Finding a specified ionisation energy among films that contain tellurium

Among 8 films that contain tellurium, we seek one whose ionisation energy equals 5.2 eV within 0.1 eV. The ionisation energy is computed with PBE in Quantum ESPRESSO, for a single candidate per run.

Previous calculations provide the band gap of all candidates, and we summarise them in the table that follows.

| candidate | crystal structure | film | band gap (eV) |
|---|---|---|---|
| GeTe(11-20) | R3m | 16.9 Å | 0.65 |
| ZnCd3HgTe5(11-20) | R3m | 6.9 Å | 1.27 |
| TeO2(010) | P2_12_12_1 | 5.1 Å | 3.06 |
| ZnCdTe2(100) | Pmn2_1 | 9.0 Å | 1.73 |
| Zn2TeSe(11-20) | R3m | 6.3 Å | 1.73 |
| Ge2BiSbTe5(010) | Cm | 12.3 Å | 0.70 |
| ZnBe3Te2S2(11-20) | R3m | 9.6 Å | 1.79 |
| ZnCd2Te2S(010) | Cm | 4.4 Å | 2.13 |

To guide the choice, we rely on a trend seen in earlier results for films that contain tellurium: where the band gap is larger, the ionisation energy is mostly higher as well.

1. For ZnCd2Te2S(010), the first candidate, the ionisation energy is 5.6 eV.
2. Since we are above the target, we move to a smaller band gap. ZnCd3HgTe5(11-20), at 1.27 eV, gives 5.2 eV.

This crystal is therefore the one we were looking for, and the search ends after two runs.